The target is an effective electron mass of 0.43 mₑ ± 0.02 mₑ. Among 14 crystals that contain niobium, candidates are calculated one by one using LDA (SIESTA 5.4.2). Geometries were taken from a preceding PBEsol relaxation.

From earlier calculations, the candidates have the following band gaps:

```
candidate     structure  band gap (eV)
Cs3TaNb2O9         Cmmm          1.351
Ba2NbAlO6        P4/mmm          0.299
NbVAg2O6          Fm-3m          0.303
Li2TaNbO6           R-3          2.714
YNbO4              P2/c          3.336
K2TaNbO6           Amm2          1.830
Li2NbBiO6            R3          1.473
NaLiNb2O6           R3m          2.372
LiNbS3              R-3          0.859
TaNbAg2O6            R3          1.546
K2NbSbO6           Pmm2          0.332
CsNbWO6            Imma          2.666
KLiTaNbSe6           R3          0.413
Ba3Zr2Nb2O12       R-3m          2.014
```

The selection is guided by earlier results for crystals that contain niobium: in these, band gap and effective electron mass mostly increase together.

Starting with Li2NbBiO6, the effective electron mass is 0.63 mₑ.

Since the result is too high, the next candidate has a smaller band gap. LiNbS3, with 0.859 eV, gives 0.81 mₑ.

For LiNbS3, the deviation from the target increased against expectation. Band gap alone does not determine the outcome. Since the result is too high, the next candidate has a smaller band gap. Ba2NbAlO6, with 0.299 eV, gives 0.40 mₑ.

A straight line through the last two results places the target at a band gap of about 0.340 eV. The closest remaining candidate is K2NbSbO6 (0.332 eV), which gives 0.23 mₑ.

The rule of thumb fails for K2NbSbO6, showing that band gap is an incomplete guide. Further candidates are evaluated. Since the value is below the target, we move to a larger band gap and take KLiTaNbSe6, whose band gap is 0.413 eV. The result is 0.44 mₑ.

This crystal is therefore identified as the one sought, and no further candidates are examined.